## Biaxial strain in the (001) plane and the mean nearest-neighbour distance of LiAl (Fd-3m)

For LiAl (Fd-3m), the aim is a mean nearest-neighbour distance of 2.7622 Å within 0.0020 Å, reached by varying the biaxial strain in the (001) plane. The runs use PBE in VASP 6.6.1. Calculations are available only at the settings -2, -1, 0, +1 and +2 %.

The opening run is made at -2 % and gives 2.7377 Å. The value obtained so far is too low. Since stretching a crystal usually moves its atoms apart, the next run uses -1 %, which gives 2.7472 Å.

The last two runs, joined by a straight line, point to roughly +0.6 %. At +1 %, the closest setting that can be used, the result is 2.7613 Å. This value lies within the tolerance of the target, so the search stops here.

In the order in which they were performed, the runs are as follows.

| strain (%) | mean nearest-neighbour distance (Å) |
|---|---|
| -2 | 2.7377 |
| -1 | 2.7472 |
| 1 | 2.7613 |